### Search among crystals of space group I4/mcm by formation energy

Sought is the one among 10 crystals of space group I4/mcm whose formation energy equals −0.44 eV/atom within 0.08 eV/atom. Each candidate is calculated in turn with PBEsol using CP2K. From earlier calculations, the mean nearest-neighbour distance of every candidate is already known, as listed below.

<table>
<tr><th>candidate</th><th>mean nearest-neighbour distance (Å)</th></tr>
<tr><td>Al5Rh</td><td>2.57</td></tr>
<tr><td>CaTiO3</td><td>2.04</td></tr>
<tr><td>SrSnO3</td><td>2.19</td></tr>
<tr><td>LiInTe2</td><td>2.98</td></tr>
<tr><td>InTlTe2</td><td>3.04</td></tr>
<tr><td>Al2Cu</td><td>2.52</td></tr>
<tr><td>WSb2</td><td>2.88</td></tr>
<tr><td>KSn2Br5</td><td>2.98</td></tr>
<tr><td>AlInO3</td><td>1.95</td></tr>
<tr><td>KHCl2</td><td>1.98</td></tr>
</table>

Guiding the choice is a trend seen in earlier results for crystals of space group I4/mcm: a larger mean nearest-neighbour distance mostly goes with a higher formation energy. The search begins with SrSnO3, which gives −2.20 eV/atom. With the value below the target, WSb2 is tried next for its larger mean nearest-neighbour distance of 2.88 Å. The result is 0.40 eV/atom. According to a straight line through the last two results, the target corresponds to a mean nearest-neighbour distance near 2.66 Å. Al5Rh, whose mean nearest-neighbour distance of 2.57 Å is closest among those left, yields −0.43 eV/atom. That is close enough to −0.44 eV/atom, so the search stops after three runs.